**Searching crystals that contain gallium for a target maximum zone-centre phonon frequency without LO shift**

vdW-DF-cx calculations in SIESTA, one candidate at a time, are used to find which of 9 crystals that contain gallium has a maximum zone-centre phonon frequency without LO shift of 107.5 cm⁻¹ to within 20.0 cm⁻¹.

Earlier calculations give the mean nearest-neighbour distance of each candidate:

```
candidate          mean nearest-neighbour distance (Å)
GaInSbAs (R3m)                                  2.5801
GaTlSb2 (P-4m2)                                 2.7559
Cr3GaO (Pm-3m)                                  2.0568
GaInSe2 (P6_3mc)                                2.5873
GaSnTe2 (P4/mmm)                                3.0820
GaInCu2O4 (P-3m1)                               1.9159
GaAg (CsCl type)                                2.8319
GaSe (R3m)                                      2.4798
GaSb (wurtzite)                                 2.6764
```

Among crystals that contain gallium, a larger mean nearest-neighbour distance has mostly gone with a lower maximum zone-centre phonon frequency without LO shift in earlier results. The search uses this to pick candidates. The first candidate is GaInSe2. Its maximum zone-centre phonon frequency without LO shift comes out as 267.9 cm⁻¹. Above target. Next is GaAg, with a larger mean nearest-neighbour distance of 2.8319 Å: 116.1 cm⁻¹. That is within the tolerance around the target of 107.5 cm⁻¹, so this crystal is the answer. The search took two runs.